The question addressed here is which of 8 crystals that contain zirconium reaches a mean nearest-neighbour distance of 2.001 Å, with a tolerance of 0.020 Å. It is answered by calculating the mean nearest-neighbour distance with GFN1-xTB in tblite, candidate by candidate. The mean atomic mass of each candidate is already known and is listed below.

```
candidate   structure  mean atomic mass (u)
ZrTi7N4          Amm2                    40
ZrTi3Se8         C222                    72
ZrW3Se8         P-6m2                   106
ZrSe2        I4_1/amd                    83
Zr3HfSe7S          C2                    86
ZrHfTi2Se8       Pmm2                    83
ZrSi5C6          P31m                    25
ZrTi2MoS8        C2/m                    45
```

In earlier results for crystals that contain zirconium, those with a higher mean atomic mass have, for the most part, a larger mean nearest-neighbour distance. The selection of candidates takes this into account.

ZrHfTi2Se8 is taken as the starting candidate, and its mean nearest-neighbour distance is found to be 2.519 Å.

With the value too high, ZrSi5C6 is chosen next for its lower mean atomic mass of 25 u. The calculation returns 1.947 Å.

With the value too low, ZrTi2MoS8 is chosen next for its higher mean atomic mass of 45 u. The calculation returns 2.412 Å.

Too high, so ZrTi7N4 is tried next, with a lower mean atomic mass of 40 u. Its result is 2.014 Å.

This crystal therefore meets the target of 2.001 Å within the tolerance and is the one sought.